Which of 11 crystals that contain sulfur has a band gap of 4.0 eV, give or take 0.1 eV? To answer this, we calculate the band gap of one candidate after another, using evGW0@r2SCAN in VASP 6.6.1. All calculations start from structures that were relaxed with PBEsol in a previous step.

For each candidate we already know the mean atomic mass, as listed below.

| candidate | structure | mean atomic mass (u) |
|---|---|---|
| HgSnS2 | P3m1 | 95.9 |
| Ca2Ti2S3O3 | Fmm2 | 32.0 |
| Ca2Zr2S3O3 | Fmm2 | 40.7 |
| Zn4Te2SeS | Cm | 78.5 |
| SrMnSO6 | P312 | 30.1 |
| Cd4Te2SeS | Cm | 102.0 |
| LiHS | Pmc2_1 | 13.3 |
| LaSO | Cmce | 62.3 |
| Ca2Hf2S3O3 | Fmm2 | 58.1 |
| Ca2MgS3 | Immm | 33.4 |
| AgHS | Pmc2_1 | 47.0 |

The choice of candidates is guided by earlier results for crystals that contain sulfur, in which a higher mean atomic mass mostly comes with a smaller band gap.

As a first candidate we take LiHS, which gives 6.3 eV. The result lies above the target. Following the rule of thumb, we pick a crystal whose mean atomic mass is higher, namely Ca2Hf2S3O3 (58.1 u), and obtain 3.3 eV. From the last two results, a linear estimate gives a mean atomic mass of roughly 47.6 u. Among the candidates left, AgHS is nearest with 47.0 u. The result is 2.2 eV. Against our expectation, the result for AgHS moved away from the target, a reminder that the mean atomic mass is only a rough guide. The search continues. Because the value is below the target, we look for a lower mean atomic mass and take SrMnSO6 (30.1 u). Its result is 4.0 eV. The search among the crystals is complete, since this one meets the target of 4.0 eV.